At which biaxial strain in the (001) plane does the strain normal to the plane of Ga8SbAs6P (Pmm2) come to 1.738 %, within 0.200 %? This is answered by PET-OMAD-S calculations carried out in UPET 0.3.1. Runs are restricted to -2, -1, +1 and +2 %, and no other settings can be used.

The calculation at +2 % yields -1.976 %. It is known that a crystal that is stretched in a plane usually gets thinner across it. With the current value too low, +1 % was therefore chosen next, and -0.978 % was obtained. A straight line through the last two runs reaches the target at about -1.7 %. The nearest available setting is -2 %, which gives 1.873 %. The search ends at -2 %, where 1.873 % is obtained, meeting the target of 1.738 % after three runs.

A complete list of the runs, in chronological order, is given below.

| strain (%) | normal strain (%) |
|---|---|
| 2 | -1.976 |
| 1 | -0.978 |
| -2 | 1.873 |